Which of 11 crystals of space group C2/m has a band gap of 2.4 eV, to within 0.1 eV? To answer this, the band gap is calculated with r2SCAN in the unnamed plane-wave code for one candidate at a time. For each candidate, the formation energy has been determined in earlier calculations. These values are collected below.

```
candidate	formation energy (eV/atom)
Co3IrSi8	-0.429
Co3NiSi8	-0.428
YSc2In2N5	-1.208
Y2Sc3InN6	-1.694
Ti2Co3PtIr2	-0.446
LaScO3	-3.688
Co4PtSi10	-0.428
NbMoSi4	-0.441
MgNb2O6	-2.921
YSc4N5	-2.113
ScAl2Cu3O6	-2.358
```

In earlier results for crystals of space group C2/m, the formation energy and the band gap mostly move in opposite directions, those with a higher formation energy having a smaller band gap. This serves as a guide to the choice.

For Y2Sc3InN6, the first candidate, the calculation yields 1.1 eV. The result lies below the target. A candidate with a lower formation energy is therefore selected, namely ScAl2Cu3O6, at -2.358 eV/atom, and its calculation yields 2.4 eV. This crystal thus satisfies the criterion, and the search ends here.